The band gap of Ga3P2N (Cmc2_1) should come to 2.3 eV, within 0.1 eV. The share of P replaced by As that achieves this is sought with PBE0 in VASP. Structures come from an earlier relaxation with PBEsol. The available settings are 0, 25, 50, 75 and 100 %, and nothing in between can be run.

At 0 %, the first result is 3.1 eV. Already at an end of the range, the first run gave a value that is too high. That leaves settings on one side only. Next is 25 %, which gives 3.0 eV. That step moved toward the target, not far enough. A run at 50 % yields 2.9 eV. The last step went the right way but not far enough. Next comes 100 %, further on. It gives 2.3 eV. This lies within the tolerance. Done in four runs.